The search covers 14 crystals of space group Cm and seeks a Debye temperature of 143.08 K, within 10.00 K, using PET-OMat-S+D3(BJ) in UPET for one candidate after another.

The table below lists the mean nearest-neighbour distance for each candidate, taken from earlier calculations.

```
candidate     mean nearest-neighbour distance (Å)
In4B3P7                                      2.16
Ga3SbAsP                                     2.44
GaAlSb2                                      2.66
AlGa3InAsP4                                  2.38
CsKSe3                                       2.83
In4BSb3As2                                   2.49
Mg4Te3S                                      2.61
K2Na2H4Se3S                                  1.92
AlGaInP3                                     2.39
AlGa5Sb6                                     2.65
Al2Ga5InSb8                                  2.67
Al5Ga3Sb3As5                                 2.50
Cd5HgTe3Se3                                  2.70
AlGaIn3AsP4                                  2.43
```

For crystals of space group Cm, earlier results link a larger mean nearest-neighbour distance to a lower Debye temperature in most cases. The choice of the next candidate follows this trend.

The search starts with GaAlSb2, whose Debye temperature comes out at 264.36 K.

That is too high, so the next candidate has a larger mean nearest-neighbour distance: CsKSe3, with a mean nearest-neighbour distance of 2.83 Å. It gives 139.64 K.

The search ends here, after two runs, with this crystal as the answer.